Goal: a formation energy of −3.030 eV/atom, within 0.080 eV/atom, among 10 crystals that contain tantalum. Method: r2SCAN in VASP 6.6.1, applied to one candidate after another. Earlier calculations give the mean nearest-neighbour distance of each candidate. The table lists these values.

```
candidate          mean nearest-neighbour distance (Å)
ScTaGe2O6 (Fm-3m)                                 2.15
Ta2Ag3 (I4/mmm)                                   2.84
Ta6CN2 (P312)                                     2.16
HfTiTa2Si4 (Pmm2)                                 2.67
TiTa2VC4 (P4/mmm)                                 2.18
TaNb3AsP3 (Cm)                                    2.54
TaWSi2 (Pmc2_1)                                   2.51
TaVC2 (P-6)                                       2.07
TaIr2Mo5 (P-4m2)                                  2.57
Ta2O5 (Pbam)                                      1.86
```

We know something from earlier results. In crystals that contain tantalum, the formation energy is mostly higher when the mean nearest-neighbour distance is larger. The search uses this.

1. The first candidate is TaVC2. Its formation energy comes out as −0.090 eV/atom.
2. We are above the target. We pick a crystal with a smaller mean nearest-neighbour distance. That is Ta2O5, with 1.86 Å, and it gives −2.998 eV/atom.

This is the crystal we were looking for. Its result matches the target, −3.030 eV/atom.